Aim: find the biaxial strain in the (0001) plane at which the volume per atom of NiPd (R-3m) reaches 13.30 Å³, within 0.02 Å³. Calculations with SevenNet-0 in SevenNet answer this. Runs are possible only at -0.75, 0, +0.75 and +1.5 %.

The search starts at 0 %. The result is 13.44 Å³.

The value so far is too high. Since stretching a crystal usually gives it more volume, the next setting is -0.75 %. It gives 13.31 Å³.

This is within the tolerance. The search ends.